# The pressure that gives K2GaBO4 (F-43m) a chosen minimum direct gap

At what pressure does K2GaBO4 (F-43m) have a minimum direct gap of 3.50 eV, within 0.01 eV? LDA runs in GPAW are used to find out. Runs are possible only at 0, 2.5, 5 and 7.5 GPa.

At 5 GPa, the first result is 3.41 eV.
Below target. A second run at 7.5 GPa is needed to see the direction, and it gives 3.50 eV.
That is within the tolerance of the target, so the search ends.